**Crystals of 5 elements: screening by band gap**

Goal: which of 12 crystals of 5 elements has a band gap of 0.44 eV, within 0.10 eV? Band gap calculated one candidate at a time, with rVV10 in the unnamed code.

Earlier calculations give the mean nearest-neighbour distance of each candidate. They are listed below.

```
candidate       structure  mean nearest-neighbour distance (Å)
HgH4C3I2N             P-1                                1.583
LuNbSiGeO8          I-4m2                                1.780
ZnAlGaSiAs4           I-4                                2.439
Na2C2SN2O              Pm                                1.547
Ge6Sn2TeSe6S           Cm                                2.628
TiSn2TeSeS4            Cm                                2.573
H17C20N2ClO4           P1                                1.172
TiAl2GaSb2As2        Pmm2                                2.601
Ge5Sn2PbTe2Se6         Cm                                2.698
Nb2W2Te4Se3S         P3m1                                2.654
Ge4TeSeSO              Pm                                2.374
CuH12C4N20F2         P4nc                                1.219
```

Earlier results on crystals of 5 elements: as the mean nearest-neighbour distance rises, the band gap mostly falls. A larger mean nearest-neighbour distance usually means a smaller band gap. This guides which candidate to try.

1. CuH12C4N20F2 first. Result: 0.94 eV.
2. Too high. Next comes HgH4C3I2N, whose mean nearest-neighbour distance is larger at 1.583 Å. Its result is 1.90 eV.
3. HgH4C3I2N breaks the trend. Cannot rely on mean nearest-neighbour distance alone. Search goes on. Over target, so larger mean nearest-neighbour distance next. Candidate Ge4TeSeSO, mean nearest-neighbour distance 2.374 Å. Result: 0.38 eV.

Ge4TeSeSO meets the target with 0.38 eV. Done after three runs.